For Be2SiSnP4 (I-4), we search for the biaxial strain in the (001) plane that gives a band gap of 0.941 eV within 0.009 eV. The runs use PBEsol in VASP. Calculations are available only at 0, +1, +2 and +3 %.

At 0 %, the result is 0.767 eV.

The search began at an end of the available settings. That result falls short of the target. The next candidate is +2 %, on the only side left. It yields 0.905 eV.

The last step went the right way but not far enough. The next run, at +3 %, gives 0.940 eV.

The result lies within the tolerance. The search ends after three runs.